Goal: find the strain along [100] under uniaxial stress at which the uniaxial stress of GaInN2 (Cm) reaches -3.224 GPa, within 0.300 GPa. We run PBE calculations in VASP 6.6.1. We can run the calculations only at -1.6, -0.8, +0.8 and +1.6 %.

The run at -0.8 % gives -1.542 GPa.

So far the value is too high, and more stretching needs more tensile stress. This points to -1.6 % as the next setting. It gives -3.105 GPa. The value is close enough to -3.224 GPa, so the search closes after two runs.